### Finding a crystal with a given band gap among crystals of four elements

evGW@r2SCAN calculations in VASP are run on 10 crystals of four elements, one at a time, until one shows a band gap of 5.5 eV within 0.2 eV. Structure relaxation had been done beforehand with r2SCAN.

Known values of mean atomic mass for all candidates:

| candidate | structure | mean atomic mass (u) |
|---|---|---|
| Al6SbAsP4 | C222 | 40 |
| CdCu2SiS4 | I-4 | 49 |
| Ba2TaBiO6 | Fm-3m | 76 |
| Li8GeSnO8 | Amm2 | 21 |
| Ba2HfTiO6 | Fm-3m | 60 |
| MgTaVO6 | Cm | 39 |
| Li3Al2GaO6 | Cm | 20 |
| CuBC4N4 | P-43m | 18 |
| ZnAlAsSe | R3m | 62 |
| Ba2ScTaO6 | Fm-3m | 60 |

Earlier calculations on crystals of four elements show mean atomic masses and band gaps mostly moving in opposite directions: a higher mean atomic mass tends to come with a smaller band gap. The search relies on this.

Li8GeSnO8 is calculated first and gives 6.8 eV. Since the value exceeds the target, we pick MgTaVO6, with a higher mean atomic mass of 39 u. Its result is 5.5 eV. This crystal is the one that was looked for, so the search ends after two runs.